At which share of Si replaced by Sn does the lattice parameter a of Si (diamond) reach 5.869 Å, within 0.100 Å? Calculations with PBE in the unnamed code answer this. Runs can only be done at 0, 12.5, 62.5, 75 and 100 %. Nothing in between is available.

The first run, at 62.5 %, gives 6.215 Å.

Too high so far, and one run alone gives no direction. At 0 %, the second run yields 5.470 Å.

Joining the last two results by a straight line gives about 33 % for the target. At 12.5 %, the nearest setting, the result is 5.613 Å.

Between the neighbouring settings 12.5 % and 62.5 % the result passes 5.869 Å, yet neither lands within the tolerance. 12.5 % is nearer, at 5.613 Å. By straight-line interpolation, the target would be reached at about 34 %.